For ZrCu (Cm), the goal is an in-plane stress of 1.321 GPa, with a tolerance of 0.100 GPa. The setting to vary is the biaxial strain in the (001) plane, and each run is a PBEsol calculation in GPAW. The available runs cover -1, -0.5, +0.5 and +1 % and nothing in between.

We start at -0.5 % and obtain -0.682 GPa.

So far the result is too low, and more stretching needs more tensile stress. That points the search toward +0.5 %, where the value becomes 0.685 GPa.

The last two results, joined by a straight line, suggest about +0.97 %. At +1 %, the nearest setting on offer, the value is 1.368 GPa.

With the target reached within the tolerance, no further runs are needed. In total the search took three runs.